### Determination of the biaxial strain in the (0001) plane at which GaInAsP (P3m1) attains a specified volume per atom

The task is to find the biaxial strain in the (0001) plane at which GaInAsP (P3m1) has a volume per atom of 24.28 Å³, to within 0.06 Å³. The answer is sought through r2SCAN+D3(BJ) calculations in VASP. The settings open to calculation are restricted to 0, +1, +2 and +3 %.

The search begins at 0 %, which gives 23.90 Å³.

It is known that stretching a crystal usually gives it more volume. With the current value too low, the appropriate next setting is therefore +1 %, giving 24.28 Å³. The target of 24.28 Å³ is met at +1 %, with 24.28 Å³, after two runs.